At which biaxial strain in the (11-20) plane does the band gap of GaN (wurtzite) reach 1.52 eV, within 0.04 eV? This is answered with PBE calculations in Quantum ESPRESSO. The accessible settings are limited to -3, -1.5, 0, +1.5 and +3 %, and no intermediate values can be run.

The search starts at 0 %, which gives 1.74 eV. Too high so far. With only one run the direction is unknown, so +3 % is tried next and gives 1.22 eV. From a linear estimate through the last two runs, the target lies near +1.3 %. The run at +1.5 %, the closest available, gives 1.49 eV. This meets the target of 1.52 eV within the tolerance, and no further runs are needed after three runs.